# Search over biaxial strain in the (001) plane for a chosen maximum zone-centre phonon frequency without LO shift of TiSi (Cmmm)

For TiSi (Cmmm), the biaxial strain in the (001) plane that gives a maximum zone-centre phonon frequency without LO shift of 363.57 cm⁻¹, within 0.50 cm⁻¹, is sought with PET-OMAD-S calculations in UPET 0.3.1. Available settings for runs: -1.5, 0, +1.5 and +3 %, and none in between.

Starting at -1.5 % gives 369.57 cm⁻¹. The first run used the extreme setting and gave a value that is too high, so only settings on one side remain. The next is 0 %, which gives 367.70 cm⁻¹.

A linear estimate from the last two runs puts the target near +3.3 %. The closest setting, +3 %, yields 358.74 cm⁻¹. A straight line through the last two runs reaches the target at about +1.4 %. The nearest available setting, +1.5 %, gives 363.68 cm⁻¹. This is within tolerance of the target, 363.57 cm⁻¹, and the search ends after four runs.